## Setting biaxial strain in its plane to obtain a target electron affinity for WMoS4 (single layer)

This search looked for the biaxial strain in its plane that brought the electron affinity of WMoS4 (single layer) to 4.44 eV, with a tolerance of 0.02 eV, using LDA in GPAW 26.7.0. Calculations could be carried out only at 0, +0.75, +1.5 and +2.25 %.

At 0 %, the first run gave 4.21 eV. The first run sat at one end of the range of settings and fell short of the target. With settings left on one side only, +0.75 % was chosen next. It gave 4.31 eV. A linear estimate from the last two runs put the target at about +1.73 %, so the next run was made at the nearest available setting, +1.5 %. It gave 4.43 eV. With the result within the tolerance around the target of 4.44 eV, the search was complete after three runs.